Which of these 14 crystals that contain germanium has a density of states near the Fermi level of 0.227 states/eV per atom, within 0.020 states/eV per atom? To find out, I calculate the density of states near the Fermi level for one candidate at a time with LDA in GPAW with local orbitals. Before these calculations, the structures had been relaxed with rev-vdW-DF2.

Below, each candidate is listed with its mean atomic mass, which was known beforehand.

```
candidate,mean atomic mass (u)
GaInGe2Te5 (P3m1),107.53
ScGe2BiO5 (P3m1),53.24
ScGaGe2Te5 (P3m1),99.77
Ga2Ge2Te5 (P-3m1),102.52
Cu2Ge2TeSe3 (Pm),79.61
Si3Ge2PbC2 (P3m1),57.59
Si3Ge2Sn2C3 (P3m1),50.30
GePb4C3 (P3m1),117.18
V2Ge2Te5 (P-3m1),98.35
Ti2Ge2SnC (P3m1),61.95
ScGe2SbO5 (P3m1),43.55
Si2Ge2SnC (P3m1),55.36
Ge2SnPb2C (P3m1),115.06
Mn2Ge2TeSe3 (Pm),77.46
```

What helps here is that, for crystals that contain germanium, earlier results show a higher mean atomic mass mostly going with a higher density of states near the Fermi level. I picked candidates on that basis.

I started with V2Ge2Te5, which gave 0.877 states/eV per atom.

Since the result is above the target, I moved to a lower mean atomic mass and took ScGe2SbO5 (43.55 u), which gave 0.241 states/eV per atom.

Since that is close enough to 0.227 states/eV per atom, this crystal is the one the search was meant to find, and the search ends after two runs.